The aim was to find the biaxial strain in the (001) plane for which the density of AlGa5As6 (Cm) equals 4.930 g/cm³ to within 0.010 g/cm³. To this end, GFN1-xTB calculations were run with tblite. Runs are available at -1.5, -0.75, 0, +0.75 and +1.5 % only.

The search was started at 0 %. The result was 4.825 g/cm³.

So far the result is too low. It is known that stretching a crystal usually lowers its density. Accordingly, -1.5 % is chosen as the next setting, and 4.932 g/cm³ is obtained. This lies within the tolerance, and the search is ended.